Which of these 12 crystals with the wurtzite structure has a lattice parameter a of 4.31 Å, to within 0.07 Å? We work through them one at a time with r2SCAN+rVV10 in VASP.

Below is the mean atomic mass of each candidate, known before the search starts.

\begin{tabular}{lr}
\hline
candidate & mean atomic mass (u) \\
\hline
BeS & 21 \\
InN & 64 \\
BeO & 13 \\
HgSe & 140 \\
MgTe & 76 \\
AlSb & 74 \\
AlN & 20 \\
BN & 12 \\
AlP & 29 \\
CdS & 72 \\
GaN & 42 \\
CdTe & 120 \\
\hline
\end{tabular}

Among crystals with the wurtzite structure, a higher mean atomic mass mostly goes with a larger lattice parameter a, according to earlier results. This tells us where to look first.

Our first calculation is for BeS: 3.43 Å.

To bring the value up we choose a higher mean atomic mass: AlSb has 74 u and gives 4.35 Å.

This is close enough: AlSb gives 4.35 Å.